The question is which of 8 crystals with the spinel structure has a lattice parameter a of 10.494 Å, within 0.060 Å. We calculate the lattice parameter a with PBE in Quantum ESPRESSO, one candidate at a time.

The following table lists the mean atomic mass of each candidate, known before the search.

```
candidate  mean atomic mass (u)
MnIn2O4                   49.80
LiNi2S4                   36.08
Al2CuO4                   25.93
MnAl2O4                   24.70
MnGa2O4                   36.91
Rb2WO4                    59.82
Mn2NiS4                   42.40
AlNi2O4                   29.77
```

A useful guide comes from earlier results for crystals with the spinel structure: where the mean atomic mass is higher, the lattice parameter a is mostly larger as well. Our first calculation was for MnIn2O4. Its lattice parameter a is 9.109 Å. The target lies higher, so we went to a crystal with a higher mean atomic mass: Rb2WO4, at 59.82 u, which gives 10.476 Å. That matches the target of 10.494 Å within the tolerance, and the search ends after two runs.